Among 13 crystals that contain tin, we look for one whose volume per atom comes to 23.6 Å³ within 0.7 Å³, calculating the volume per atom with mBEEF in VASP for one candidate after another.

The candidates are listed below together with their mean atomic mass, which is known already.

| candidate | structure | mean atomic mass (u) |
|---|---|---|
| GaAgSnS4 | I-4 | 60.6 |
| GeSn | Pmma | 95.7 |
| SnTe | R3m | 123.2 |
| Cu2ZnSnSe4 | I-4 | 78.4 |
| LiGaSnS4 | I-4 | 46.2 |
| Au2Sn | I4/mmm | 170.9 |
| BaSnO3 | R-3 | 60.8 |
| Li4SnO4 | Cmcm | 23.4 |
| Sn4TeSe3 | Cmmm | 104.9 |
| TiSnO4 | I-4m2 | 38.4 |
| HfSnS4 | I-4 | 70.9 |
| SnSe2 | Fd-3m | 92.2 |
| Sr2TiSnO6 | Fm-3m | 43.8 |

The candidates are chosen with a rule drawn from earlier results for crystals that contain tin, in which those with a higher mean atomic mass have mostly shown a larger volume per atom.

Taking GaAgSnS4 as the first candidate, we obtain a volume per atom of 25.3 Å³.

This is too high, so a crystal with a lower mean atomic mass comes next: LiGaSnS4, whose mean atomic mass is 46.2 u. It gives 24.0 Å³.

The value lies within the tolerance, so this is the crystal the search was meant to find.